# Finding the pressure that gives La2ScAlO6 (P4/mmm) the wanted density

Task: find the pressure at which the density of La2ScAlO6 (P4/mmm) reaches 6.15 g/cm³, within 0.01 g/cm³. We answer this with MACE-MPA-0 calculations in MACE. You can run the calculation at 0, 2, 4 and 6 GPa, but at no other setting.

The search starts at 0 GPa, with a result of 6.02 g/cm³. The value so far is too low. Since pressure raises the density, we move to 4 GPa. It gives 6.15 g/cm³. The result is within the tolerance. The search is done.